# WO3 (P6/mmm): finding the strain along [0001] under uniaxial stress that gives a chosen transverse strain

The task is to find the strain along [0001] under uniaxial stress that gives WO3 (P6/mmm) a transverse strain of 0.100 %, to within 0.010 %. The transverse strain is calculated with PBEsol in SIESTA. Only the settings -1.6, -0.8, +0.8 and +1.6 % can be computed.

The first run, at +1.6 %, gives -0.097 %.

The value so far is too low. It is known that a crystal that is stretched in one direction usually shrinks across it. The next setting is therefore -0.8 %, on the side this points to. It gives 0.052 %.

By a linear estimate, the target lies at about -1.57 %. The closest setting we can use is -1.6 %, which gives 0.104 %.

This value is close enough to the target of 0.100 %. No further run is needed.